# A search among crystals of space group C222 for a given maximum zone-centre phonon frequency without LO shift

Among 16 crystals of space group C222, a crystal is sought whose maximum zone-centre phonon frequency without LO shift is 459.6 cm⁻¹, to within 30.0 cm⁻¹. For this purpose the maximum zone-centre phonon frequency without LO shift is calculated candidate by candidate with r2SCAN using the unnamed code. From earlier calculations, the mean nearest-neighbour distance is known for each of the candidates. The table below gives these values.

```json
[
  {"candidate": "V2Zn5Pt", "mean nearest-neighbour distance (Å)": 2.65},
  {"candidate": "HfTi3O8", "mean nearest-neighbour distance (Å)": 1.94},
  {"candidate": "Zr2HfTiO8", "mean nearest-neighbour distance (Å)": 2.01},
  {"candidate": "Hf2TiO6", "mean nearest-neighbour distance (Å)": 1.87},
  {"candidate": "WMo2Si6", "mean nearest-neighbour distance (Å)": 2.55},
  {"candidate": "HfSi3O8", "mean nearest-neighbour distance (Å)": 1.80},
  {"candidate": "Ga2InN3", "mean nearest-neighbour distance (Å)": 1.99},
  {"candidate": "Al5InP6", "mean nearest-neighbour distance (Å)": 2.39},
  {"candidate": "Zr3HfO8", "mean nearest-neighbour distance (Å)": 2.07},
  {"candidate": "HfSn3O8", "mean nearest-neighbour distance (Å)": 2.05},
  {"candidate": "TiPb2O6", "mean nearest-neighbour distance (Å)": 1.91},
  {"candidate": "In6AsP5", "mean nearest-neighbour distance (Å)": 2.57},
  {"candidate": "ZrHf2TiO8", "mean nearest-neighbour distance (Å)": 2.01},
  {"candidate": "Ga2InP3", "mean nearest-neighbour distance (Å)": 2.40},
  {"candidate": "Al5InAs6", "mean nearest-neighbour distance (Å)": 2.47},
  {"candidate": "TiC2O6", "mean nearest-neighbour distance (Å)": 1.42}
]
```

The choice is guided by a trend seen in earlier results for crystals of space group C222: among them, a larger mean nearest-neighbour distance mostly goes with a lower maximum zone-centre phonon frequency without LO shift. For the first candidate, In6AsP5, the calculation gives 332.3 cm⁻¹. Since the value falls short of the target, a candidate with a smaller mean nearest-neighbour distance is chosen, namely Ga2InP3 (2.40 Å). The calculation yields 375.2 cm⁻¹. From a straight line through the two most recent results, a mean nearest-neighbour distance of about 2.07 Å is expected to meet the target. The next candidate is Zr3HfO8, whose mean nearest-neighbour distance of 2.07 Å comes closest, and the result is 796.0 cm⁻¹. A straight line through the last two points meets the target at a mean nearest-neighbour distance of about 2.33 Å. The candidate nearest to this among those left is Al5InP6 (2.39 Å), which gives 448.6 cm⁻¹. This crystal meets the target of 459.6 cm⁻¹ within the tolerance and is thus the one that was sought. The search required four runs.